This section determines the strain along [1-100] under uniaxial stress at which Gd2O3 (P-3m1) has a mean nearest-neighbour distance of 2.2961 Å, within 0.0020 Å, using PBEsol in the unnamed plane-wave code. Calculations can only be run at -4.5, -3, -1.5 and 0 %.

Starting at -3 %, the calculation yields 2.2679 Å. Because stretching a crystal usually moves its atoms apart, a value that is too low calls for a move toward 0 %. The run there gives 2.2972 Å. Since the result falls within the tolerance of the target, the search ends.